We have 13 crystals that contain platinum and want the one whose mean nearest-neighbour distance is 2.42 Å, give or take 0.02 Å. Each candidate is calculated separately with PW91 in VASP.

The table below gives the known mean atomic mass of each candidate.

| candidate | mean atomic mass (u) |
|---|---|
| ZnPtF6 (R-3) | 46.81 |
| PtSn2 (fluorite) | 144.17 |
| LiPt3B (P6/mmm) | 120.60 |
| ZrPtSi2 (Pmc2_1) | 85.62 |
| CoPt2Si6 (Immm) | 68.62 |
| PdPt3 (P4/mmm) | 172.91 |
| Mn6PtIr (P-6m2) | 89.62 |
| Pt3Sn (Cu3Au type) | 175.99 |
| Sc2PdPtSb2 (P-4m2) | 105.82 |
| NaPt3B (P6/mmm) | 123.81 |
| Cu2Pt (antifluorite) | 107.39 |
| NiPtAs4 (P2_1/c) | 92.24 |
| CoNiPtSi6 (Imm2) | 53.47 |

For crystals that contain platinum, previous results suggest that the mean atomic mass and the mean nearest-neighbour distance tend to rise together. So a candidate with a higher mean atomic mass is likely to have a larger mean nearest-neighbour distance as well.

For Cu2Pt, the first one tried, the mean nearest-neighbour distance is 2.52 Å. To bring the value down, the next candidate needs a lower mean atomic mass. That is NiPtAs4, with 92.24 u, which gives 2.43 Å. So this crystal is the one, found after two runs.